Search over biaxial strain in the (0001) plane for CdHgTeSe (P3m1). Target mean nearest-neighbour distance: 2.731 Å within 0.002 Å. Each run is a PBE+SOC calculation in the unnamed code. The available settings are -3, -2, -1 and 0 %. No others can be run.

At 0 %, the first calculation gives 2.736 Å. Stretching a crystal usually moves its atoms apart. The value so far is too high. So −1 % is tried next. It gives 2.728 Å. The target of 2.731 Å is not met by any setting. It lies between the results for −1 % and 0 %. Both miss the tolerance. −1 % gives the closest value, 2.728 Å. Interpolation suggests about −0.6 %.